**Worked example: which strain along [001] under uniaxial stress yields the wanted volume per atom for Ba2InSbSe5 (Cmc2_1)**

Our target is a volume per atom of 30.032 Å³ for Ba2InSbSe5 (Cmc2_1), with a tolerance of 0.010 Å³. The quantity to vary is the strain along [001] under uniaxial stress. Calculations are done with SevenNet-0+D3(BJ) in SevenNet. The allowed settings are 0, +0.75, +1.5 and +2.25 %, and no others.

At +0.75 %, the calculation gives 29.898 Å³. Physics helps here: stretching a crystal usually gives it more volume. The current value is too low. So we move to +1.5 %. Its result is 29.967 Å³. We draw a straight line through the last two results. It meets the target near +2.21 %. We run at +2.25 %, the closest setting, and get 30.034 Å³. The value matches the target within the tolerance. The search is complete after three runs.